Calculations with r2SCAN in the unnamed plane-wave code are used to identify which of 10 crystals that contain germanium reaches a formation energy of -0.9471 eV/atom, within 0.0400 eV/atom. The candidates are treated one at a time. Earlier calculations provide the volume per atom of each candidate, as listed below.

| candidate | structure | volume per atom (Å³) |
|---|---|---|
| SiGe3Sn2 | Cmc2_1 | 25.90 |
| Zr2Hf4Ni3Pt3Ge6 | Pmm2 | 17.99 |
| NiPtSiGe | Pmc2_1 | 14.12 |
| Ag2HgGeSe2S2 | Fmm2 | 24.83 |
| GeSnS4 | I-4 | 26.52 |
| Si3GeSn2P8 | Pm | 22.65 |
| Si3Ge3Sn2 | P3m1 | 24.62 |
| CuGeO3 | R-3 | 9.75 |
| Ge3Sb4 | P31c | 31.55 |
| Si5GeSn2 | Cmm2 | 23.74 |

Previous results for crystals that contain germanium reveal that the volume per atom and the formation energy tend to rise together, those with a larger volume per atom mostly having a higher formation energy. This helps to narrow the search. The first calculation, for Ge3Sb4, yields 0.2201 eV/atom. Too high, then. Moving to a smaller volume per atom leads to Zr2Hf4Ni3Pt3Ge6 (17.99 Å³), for which the calculation returns -0.9353 eV/atom. With this value close to -0.9471 eV/atom, the search has found its crystal after two runs.